This section searches for the thickness of a film with (110) faces that brings the density of states near the Fermi level of MnNi (CsCl type) to 0.587 states/eV per atom, within 0.007 states/eV per atom. All runs use revPBE in SIESTA. For the geometry, we rely on a prior relaxation with PBEsol. The calculations are possible at 6.1, 8.1, 10.1 and 12.2 Å and at no other setting.

The search starts at 10.1 Å, where the result is 0.603 states/eV per atom. Because the result is too high and one run gives no direction, we add a run at 8.1 Å, which yields 0.607 states/eV per atom. We reverse the direction and run at 12.2 Å, on the other side, which gives 0.585 states/eV per atom. The result falls within the tolerance, so no further run is needed.